Search among crystals that contain niobium for a target minimum direct gap

Aim of this series: pick out, from 10 crystals that contain niobium, a crystal with a minimum direct gap of 3.89 eV within 0.10 eV, calculating one candidate at a time with r2SCAN in the unnamed code. The calculations started from structures already relaxed with PBEsol.

Before the runs, the mean atomic mass of all candidates was available, as follows.

| candidate | mean atomic mass (u) |
|---|---|
| NbAlO4 (P-4m2) | 30.65 |
| MgTaNbO6 (P-42_1m) | 43.79 |
| LuNbO4 (P-4m2) | 55.31 |
| Ba2ScNbO6 (P4/mmm) | 50.85 |
| Li7NbO6 (R3) | 16.96 |
| Y2TaNbO8 (C2) | 48.30 |
| Ta2NbPO10 (Pmm2) | 46.13 |
| Li2NbSbO6 (R-3) | 32.45 |
| Rb4NbGaF12 (P-3m1) | 40.69 |
| LaNbO4 (Pmc2_1) | 49.30 |

Among crystals that contain niobium, a higher mean atomic mass had mostly gone with a smaller minimum direct gap in earlier results. The search was steered by this.

A first calculation on Ta2NbPO10 gave a minimum direct gap of 1.25 eV. Result too low. Moved to a lower mean atomic mass with Li7NbO6 (16.96 u): 4.52 eV. Too high, so a crystal with a higher mean atomic mass was taken next: Li2NbSbO6 (mean atomic mass 32.45 u). It gave 3.87 eV. The value fell within the tolerance, so the search ended with this crystal.